A search over the biaxial strain in the (0001) plane for a target volume per atom in SnSb2Te4 (R-3m)

The aim is a volume per atom of 34.07 Å³ for SnSb2Te4 (R-3m), within 0.07 Å³, by changing the biaxial strain in the (0001) plane. Each setting was calculated with rVV10, using the unnamed plane-wave code. Keep in mind that we can only run the calculations at -2.4, -1.2, 0, +1.2 and +2.4 %, so the answer has to be one of those settings.

A first run at -1.2 % gives 33.70 Å³. The current result is too low, and stretching a crystal usually gives it more volume. Putting those two together, the next setting to try was +1.2 %. It gave 34.44 Å³. Drawing a straight line through the last two results puts the target at roughly 0.0 %. The closest setting I could use is 0 %, and it gives 34.07 Å³. That meets the target: at 0 % the value is 34.07 Å³, close enough to 34.07 Å³. It took three runs in all.